Among 14 crystals of space group Pm, which one has a band gap of 1.9 eV to within 0.2 eV? I find out by calculating candidates one by one with HSE06, in VASP. The structures used here had been relaxed beforehand with r2SCAN, not with the method of the calculations themselves.

The table below gives the known mean atomic mass of all candidates.

```
candidate     mean atomic mass (u)
Sc3Al3Ga2N8                   29.2
Ca4ClF7                       27.4
HfTiMo2N2                     74.4
Bi2Sb2Te3Se3                 128.1
Al3GaSb3As                    73.9
ZrTi2Pb3O9                    63.5
Sc3Al3B2N8                    21.8
HfTi2SiO8                     35.9
HfTiV2O8                      38.0
MgZn3Te2Se2                   79.2
LaLu4Sc3S12                   67.9
Al7GaP8                       31.6
HfWO5                         63.2
ZrSi2GeO8                     29.0
```

In earlier results for crystals of space group Pm, crystals with a higher mean atomic mass mostly had a smaller band gap. I rely on this when picking the next candidate.

Beginning with Sc3Al3B2N8, I get 3.2 eV. The value exceeds the target. Next comes HfTi2SiO8, with a higher mean atomic mass of 35.9 u, and it gives 3.3 eV. This goes against the rule: HfTi2SiO8 lies further from the target than before. So mean atomic mass alone does not settle the matter, and I continue. To bring the value down I take ZrTi2Pb3O9, whose mean atomic mass of 63.5 u is higher. It yields 3.3 eV. Since the result lies above the target, I choose a candidate with a higher mean atomic mass. It is MgZn3Te2Se2 (79.2 u), and the result is 2.0 eV. This crystal meets the target of 1.9 eV, so the search ends here.